Among 14 films that contain cadmium, which one has a work function of 4.172 eV to within 0.070 eV? We calculate the work function with PBEsol in VASP 6.6.1, taking one candidate at a time.

Earlier calculations provide the mean nearest-neighbour distance of every candidate. These values are collected in the following table.

<table>
<tr><th>candidate</th><th>crystal structure</th><th>film</th><th>mean nearest-neighbour distance (Å)</th></tr>
<tr><td>CdAuSn2(10-10)</td><td>P-3m1</td><td>3.9 Å</td><td>2.777</td></tr>
<tr><td>CdCoF4(010)</td><td>Cmmm</td><td>3.5 Å</td><td>2.069</td></tr>
<tr><td>Al2Cd(001)</td><td>–</td><td>8 Å, Al at the surface</td><td>2.980</td></tr>
<tr><td>MgCd3(0001)</td><td>P6_3/mmc</td><td>5.0 Å</td><td>3.067</td></tr>
<tr><td>Cd3Au3Pd2(111)</td><td>–</td><td>9 Å, Cd at the surface</td><td>2.805</td></tr>
<tr><td>Al2CdPt(10-10)</td><td>P-3m1</td><td>3.6 Å</td><td>2.515</td></tr>
<tr><td>Ca2CdHg(110)</td><td>–</td><td>10 Å, Cd at the surface</td><td>3.174</td></tr>
<tr><td>Zn2Cd5Ag3(11-20)</td><td>–</td><td>8 Å, Zn at the surface</td><td>2.734</td></tr>
<tr><td>Cd3Cu2O5(001)</td><td>–</td><td>12 Å, Cu at the surface</td><td>2.191</td></tr>
<tr><td>Na2CdFeAs2(001)</td><td>P-4m2</td><td>7.2 Å</td><td>2.779</td></tr>
<tr><td>CdAgSb(110)</td><td>half-Heusler</td><td>11.6 Å</td><td>2.800</td></tr>
<tr><td>CdSe(110)</td><td>rock salt</td><td>8.0 Å</td><td>2.660</td></tr>
<tr><td>MgCdAg(001)</td><td>–</td><td>10 Å, Cd at the surface</td><td>2.835</td></tr>
<tr><td>ScAlCdAg(110)</td><td>F-43m</td><td>9.4 Å</td><td>2.834</td></tr>
</table>

For films that contain cadmium, earlier results indicate that the work function is mostly smaller where the mean nearest-neighbour distance is larger. The choice of candidates follows this trend.

For CdAuSn2(10-10), the first candidate, the calculation yields 4.381 eV.

To bring the value down, the next candidate is MgCdAg(001), with a larger mean nearest-neighbour distance, namely 2.835 Å. Its result is 3.899 eV.

We are below the target, so a crystal with a smaller mean nearest-neighbour distance comes next. For CdAgSb(110), with 2.800 Å, the value is 4.574 eV.

Since the value is too high, we choose ScAlCdAg(110), which has a larger mean nearest-neighbour distance of 2.834 Å. The calculation yields 4.222 eV.

The result agrees with the target within the tolerance, so the search ends with this crystal.